The task is to find which of 11 crystals that contain copper has a maximum zone-centre phonon frequency without LO shift of 765.0 cm⁻¹, within 10.0 cm⁻¹. The maximum zone-centre phonon frequency without LO shift is calculated for one candidate at a time, with MACE-MPA-0 in MACE 0.3.16. We begin from the volumes per atom obtained in earlier calculations, shown for each candidate in the table that follows.

```
candidate    structure  volume per atom (Å³)
Cu3Au3Sn2        P-6m2                 17.54
AlCuPt            Fmmm                 16.14
Al3Cu2Pt        P4/mmm                 13.72
Cu3Ag3Sn2         R-3m                 17.06
Zn5CuO6           P3m1                 12.32
Ni5CuSb2          Amm2                 13.18
Cu2PtRh          I-4m2                 13.53
Zn5CuO6           P31m                 12.36
Ti3Ta2CuPt4       P4mm                 15.64
Zn6CuO7            R3m                 12.35
TaNbCu2O6           R3                 11.48
```

To decide which candidate to try, we rely on earlier results for crystals that contain copper, in which those with a larger volume per atom mostly have a lower maximum zone-centre phonon frequency without LO shift.

Zn6CuO7 is calculated first, and its maximum zone-centre phonon frequency without LO shift is 520.3 cm⁻¹. That is too low, so the next candidate should have a smaller volume per atom: TaNbCu2O6, with 11.48 Å³, which gives 771.7 cm⁻¹. This is the crystal we were looking for, so the search ends here after two runs.